Calculations with PBEsol in GPAW 26.7.0 were used to determine at which pressure the volume per atom of TiRuBi2O6 (R-3m) came to 12.14 Å³, within 0.02 Å³. Runs could be performed only at 0, 1.5, 3, 4.5 and 6 GPa.

Starting at 0 GPa, the first result was 12.40 Å³. The result up to this point had been too high. As pressure lowers the volume per atom, 3 GPa lay on the side that should correct this, and it gave 12.14 Å³. That value was close enough to 12.14 Å³, and no further runs were made. In total the search took two runs.